Which of 13 films with (010) faces comes to an ionisation energy of 5.311 eV, give or take 0.090 eV? To find out, WC calculations in SIESTA are run for one candidate at a time. Before these calculations, each structure was relaxed with PBE.

Earlier calculations give the band gap of each candidate, as listed in the table below.

```
candidate          crystal structure                    film  band gap (eV)
K2SiPbTe4(010)                  C2/m                   6.3 Å            0.2
Si2Sn(010)                      Imm2        18.6 Å, H-capped            0.4
YSc3Ga2In3N9(010)                  –  7 Å, Ga at the surface            0.3
K2Au2GeSe4(010)                 Fddd                  14.0 Å            1.4
YScInN3(010)                       –   7 Å, Y at the surface            1.1
BaAl2Si2(010)                   Pnma                   4.3 Å            0.4
HfTiO4(010)                   P2_1/m                   5.5 Å            3.6
Mg2ZnCdO4(010)                    Cm                   5.1 Å            1.7
CsPbI3(010)                     Pnma                   9.8 Å            2.8
Bi4PClO4(010)                   C2/m                   7.8 Å            1.0
LaSi(010)                       Pnma                   4.0 Å            0.2
ZnBi(010)                       Pbca                   4.1 Å            0.9
YSc3Al2In3N9(010)                  –  7 Å, Al at the surface            0.8
```

Within films with (010) faces, previous results suggest that a larger band gap usually comes with a higher ionisation energy, so the band gap serves as a guide. The first candidate is K2SiPbTe4(010), with a calculated ionisation energy of 3.229 eV. Since the result lies below the target, the next candidate should have a larger band gap. The crystal Mg2ZnCdO4(010), with 1.7 eV, gives 5.297 eV. This meets the target of 5.311 eV within the tolerance, so this crystal is the match, after two runs.